For Zn4CdO5 (Cm) we are looking for the biaxial strain in the (001) plane that gives an in-plane stress of 1.9 GPa, with a tolerance of 0.2 GPa. The calculations use PBEsol in VASP 6.6.1. The list of possible settings is short: -1.6, -0.8, +0.8 and +1.6 %. Nothing outside that list can be run.

We begin at -1.6 %, which gives -1.9 GPa. The value so far is too low. We know that more stretching needs more tensile stress, so the next setting should be on the side this points to. That is +0.8 %, and it gives 0.9 GPa. From the last two runs, a linear estimate says about +1.66 %. We go to +1.6 %, as close as we can get, and the result is 1.8 GPa. This result is close enough to the target of 1.9 GPa, which ends the search.

The table below lists every run from this section, in the order we ran them.

| strain (%) | in-plane stress (GPa) |
|---|---|
| -1.6 | -1.9 |
| 0.8 | 0.9 |
| 1.6 | 1.8 |